# MgAlInO4 (Imma): minimum direct gap as a function of biaxial strain in the (001) plane

Which biaxial strain in the (001) plane gives MgAlInO4 (Imma) a minimum direct gap of 2.81 eV? The tolerance is 0.01 eV. Runs with PBE+D3(BJ) in CP2K 2026.2 settle this. The crystal structures had been relaxed beforehand with r2SCAN. Only the settings -2.25, -1.5, -0.75 and 0 % are available for runs.

At 0 % the result is 2.67 eV. The opening run used the extreme setting at one end. Its value lay below the target. The remaining candidates all lie on one side of it. Of these, −1.5 % comes next. It yields 2.81 eV. This is close enough to the target. No further runs are needed.